### Searching crystals that contain oxygen for a wanted maximum instantaneous d-shell moment

I am looking for a crystal among 11 crystals that contain oxygen whose maximum instantaneous d-shell moment is 1.4 μB, within 0.1 μB. Each candidate is calculated in turn with PBEsol+DMFT in w2dynamics. Structural relaxation was done beforehand with HSE06. DMFT describes the paramagnet at 600 K.

Earlier calculations provide the maximum lasting d-shell moment for all candidates, listed here.

| candidate | max. lasting moment of a d shell (μB) |
|---|---|
| MgMnW2O8 (P-1) | 4.8 |
| NbInO4 (P2/c) | 0.0 |
| Ba2RuBO6 (Fm-3m) | 2.3 |
| BaCaAlRuO6 (F-43m) | 2.3 |
| SrMnTeO6 (P312) | 3.0 |
| La2InFeO6 (R-3) | 4.7 |
| MgTiO3 (R-3) | 0.0 |
| NiWO4 (P2/c) | 1.9 |
| LiVO3 (R-3) | 0.0 |
| CoAs2O6 (P-31m) | 2.9 |
| Ba2LuRuO6 (Fm-3m) | 2.3 |

Earlier results for crystals that contain oxygen show that those with a larger maximum lasting d-shell moment mostly have a larger maximum instantaneous d-shell moment. This guides the choice of the next candidate.

The first candidate is BaCaAlRuO6, and its maximum instantaneous d-shell moment comes out as 2.6 μB. Above target. The next choice is NbInO4, with a smaller maximum lasting d-shell moment of 0.0 μB, giving 1.4 μB. That matches the target of 1.4 μB, and the search stops after two runs.